### A screen of films with (001) faces for a chosen net spin moment per atom

We screened 10 films with (001) faces for a net spin moment per atom of 1.827 μB, within 0.050 μB, by calculating one candidate at a time with PBE in CP2K. Earlier calculations had provided the mean nearest-neighbour distance for every candidate, as summarised in the following table.

| candidate | crystal structure | film | mean nearest-neighbour distance (Å) |
|---|---|---|---|
| CrO2(001) | – | 7 Å, O at the surface | 1.78 |
| Mn2CdO3(001) | – | 7 Å, Mn at the surface | 2.27 |
| Co(001) | fcc | 3.5 Å | 2.38 |
| SrCdFeO4(001) | – | 12 Å, Cd at the surface | 2.08 |
| MnSe(001) | – | 10 Å, Mn at the surface | 2.59 |
| Cr5S4O6(001) | – | 7 Å, S at the surface | 1.89 |
| Sr2FeO4(001) | – | 12 Å, Sr at the surface | 2.11 |
| ScMn2Se3(001) | – | 8 Å, Mn at the surface | 2.64 |
| NbCrC2(001) | – | 9 Å, Cr at the surface | 2.09 |
| SrFePbO4(001) | – | 12 Å, Pb at the surface | 2.10 |

For films with (001) faces, earlier results indicated that the net spin moment per atom was mostly larger when the mean nearest-neighbour distance was larger. The choice of candidates followed this trend.

1. For Mn2CdO3(001), calculated first, the net spin moment per atom came out as 1.667 μB.
2. Since the value fell short of the target, the next candidate was chosen with a larger mean nearest-neighbour distance. The calculation for Co(001) (2.38 Å) yielded 1.827 μB.

This crystal was accordingly the one sought, and no further candidates were examined after two runs.